Among 8 crystals that contain tin, one with a volume per atom of 11.730 Å³, within 0.800 Å³, was sought. Each candidate was calculated in turn with PBE in Quantum ESPRESSO 7.5.

Known values of mean atomic mass for the candidates are listed below.

| candidate | mean atomic mass (u) |
|---|---|
| Sn3PbTe4 (Pm-3m) | 134.2 |
| GaCuSn2O6 (R3) | 46.7 |
| PtSn3S8 (R-3m) | 67.3 |
| Sn4BiSb3O14 (R-3m) | 57.9 |
| Sn4PbTe5 (I4/mmm) | 132.0 |
| Nb3Sn (Cu3Au type) | 99.4 |
| Cd2SnS3 (P2_1/m) | 73.3 |
| SnSe2 (I-42d) | 92.2 |

Among crystals that contain tin, a higher mean atomic mass mostly went with a larger volume per atom in earlier results, and the search made use of this.

The first calculation, for Cd2SnS3, gave a volume per atom of 22.146 Å³.

To bring the value down, a lower mean atomic mass was needed. Sn4BiSb3O14, with a mean atomic mass of 57.9 u, came next and gave 13.811 Å³.

From the last two results, a straight line pointed to a mean atomic mass of about 54.1 u. The remaining crystal closest to this was GaCuSn2O6, with 46.7 u. Its result was 11.852 Å³.

The value was within the tolerance, so this crystal was taken as the result of the search.